Target: a lattice parameter c of 8.91 Å for ScInN2 (I4_1/amd), within 0.01 Å. Setting: pressure. Method: SevenNet-0+D3(BJ) in SevenNet. Calculations are available only at 0, 5, 10 and 15 GPa.

At 15 GPa, the result is 8.85 Å. The current result is too low. It is known that pressure usually shortens the lattice parameters. The search therefore moves to 5 GPa, which gives 8.98 Å. A straight line through the last two runs reaches the target at about 10.4 GPa. The nearest available setting is 10 GPa. It gives 8.91 Å. The result lies within the tolerance. The search ends after three runs.